The aim is to find the share of Mg replaced by Sb at which Mg2PN3 (Cmc2_1) has a distance to the site's neighbours of 2.413 Å to within 0.020 Å, using r2SCAN in the unnamed plane-wave code. Calculations can only be run at the following settings: 0, 6.25, 12.5 and 25 %.

We started at 25 %, which gives 2.517 Å.

Starting from an extreme setting gave a value above the target. That leaves only the settings on one side, and 12.5 % comes next, at 2.455 Å.

Linearly, the target should lie near 4.0 %. The closest setting available is 6.25 %, and it gives 2.415 Å.

That is within the tolerance of the target, so the search stops here.